We look for the biaxial strain in the (110) plane at which W (bcc) has a volume per atom of 15.589 Å³. A difference of 0.010 Å³ is allowed. The runs use PBEsol in GPAW 26.7.0. We can only run the calculation at -1.5, -1, -0.5 and 0 %. No other settings are available.

The first run, at -1 %, gives 15.505 Å³.

So far the result is too low. Because stretching a crystal usually gives it more volume, the next setting is 0 %. It gives 15.679 Å³.

A straight line through the last two runs reaches the target at about -0.52 %. The nearest available setting is -0.5 %. It gives 15.592 Å³.

This is close enough to 15.589 Å³. The search ends after three runs.